# The share of As replaced by Bi that gives InAs (zinc blende) a chosen mean nearest-neighbour distance

This entry finds the share of As replaced by Bi at which the mean nearest-neighbour distance of InAs (zinc blende) reaches 2.7677 Å, within 0.0100 Å. Calculations with PBEsol in the unnamed code supply each value. Runs are possible at 0, 25, 50, 75 and 100 % only.

At 50 %, the first calculation gives 2.7308 Å. This is below the target. One run does not show which way to move, so a second run follows at 25 %. It gives 2.6863 Å. A linear estimate from the last two runs puts the target near 71 %. The run at 75 %, the closest setting available, gives 2.7704 Å. The value falls within the tolerance of the target, which ends the search.